Here is how I searched 12 crystals of space group Cmmm for a density of 5.27 g/cm³, within 0.30 g/cm³. The runs used LDA in SIESTA, one candidate at a time.

Here are the candidates with their known mean atomic masses:

<table>
<tr><th>candidate</th><th>mean atomic mass (u)</th></tr>
<tr><td>VSi</td><td>39.5</td></tr>
<tr><td>Ta4CN3</td><td>97.2</td></tr>
<tr><td>HfSi</td><td>103.3</td></tr>
<tr><td>BaCu3O4</td><td>49.0</td></tr>
<tr><td>Te</td><td>127.6</td></tr>
<tr><td>Ta2AlGa</td><td>114.7</td></tr>
<tr><td>HfTi2N</td><td>72.1</td></tr>
<tr><td>Ti4CN3</td><td>30.7</td></tr>
<tr><td>IrRuO4</td><td>59.5</td></tr>
<tr><td>Ba4SnPbO8</td><td>71.7</td></tr>
<tr><td>Ti2SnPb3O9</td><td>65.3</td></tr>
<tr><td>Ru3O8</td><td>39.2</td></tr>
</table>

Among crystals of space group Cmmm, a higher mean atomic mass mostly goes with a higher density. That guides the choice here.

I started with BaCu3O4, which gave 5.66 g/cm³. The value was too high, so the next candidate needed a lower mean atomic mass. VSi has 39.5 u. Its result was 5.31 g/cm³. That matches 5.27 g/cm³ within the tolerance. This is the one. It took two runs.